It is asked at which biaxial strain in the (001) plane the density of In8Te2Se3S3 (Pm) reaches 5.23 g/cm³, within 0.01 g/cm³. The question is answered by calculations with PBE+D3(BJ) in GPAW. The settings open to calculation are restricted to 0, +0.5, +1 and +1.5 %.

At 0 %, the first run yields 5.30 g/cm³.

Because the current result is too high and stretching a crystal usually lowers its density, the search proceeds to +1 %. The value found there is 5.23 g/cm³.

The tolerance is thereby met, and no further runs are needed.